To find which of 12 crystals of space group P-1 reaches a density of 5.56 g/cm³ within 0.30 g/cm³, candidates are calculated in turn with PBE in VASP. The mean atomic mass of each candidate is known beforehand and appears in the table below.

```
candidate	mean atomic mass (u)
TaAl2	78.30
K3TaO3	49.46
SnO3	41.68
PtSe2	117.67
PtICl	119.14
YPtC2N2	56.00
Pd3PtSe8	95.51
W	183.84
ZnInC2N2	38.71
AuBi5	206.98
SnSe2	92.22
Bi6Te	197.35
```

The search is guided by a trend seen in earlier results for crystals of space group P-1, where a higher mean atomic mass mostly comes with a higher density.

Starting with K3TaO3, we obtain 3.57 g/cm³. As the result falls short of the target, we turn to a crystal with a higher mean atomic mass, namely TaAl2 (78.30 u), which yields 7.25 g/cm³. A straight line through the last two results puts the target at a mean atomic mass of about 65.06 u. Of the crystals left, YPtC2N2 comes nearest (56.00 u), and it gives 5.67 g/cm³. This crystal meets the requirement, and the search is complete after three runs.